**Which of the crystals of three elements reaches the wanted effective hole mass**

The aim is to find, among 12 crystals of three elements, one with an effective hole mass of 1.6 mₑ, within 0.1 mₑ. Candidates are calculated one after another with r2SCAN+rVV10 in the unnamed plane-wave code. For each candidate, the minimum direct gap is already known from previous calculations. The table lists these values.

| candidate | structure | minimum direct gap (eV) |
|---|---|---|
| Ba3Lu2O6 | I4/mmm | 2.85 |
| GeSnO3 | R32 | 0.55 |
| YSc2N3 | P-3m1 | 1.08 |
| SnPb2I6 | P-3m1 | 2.26 |
| SiPS3 | Pc | 1.87 |
| HfCdN2 | I4_1/amd | 2.13 |
| TiPtS4 | C2/m | 0.64 |
| PtSnS4 | P2/m | 1.58 |
| Zn2HgTe3 | P1 | 0.68 |
| MgSnO2 | P4mm | 2.46 |
| PbSO4 | Pmn2_1 | 4.73 |
| ScTaO4 | Pnc2 | 4.14 |

For crystals of three elements, earlier results show that the effective hole mass is mostly larger where the minimum direct gap is larger. This helps in choosing which candidate to try.

1. For a start, ScTaO4 is taken. Its effective hole mass is 2.8 mₑ.
2. The value lies above the target, so the next candidate needs a smaller minimum direct gap. MgSnO2, with 2.46 eV, gives 1.6 mₑ.

That matches the target of 1.6 mₑ, so this is the crystal sought. The search stops here.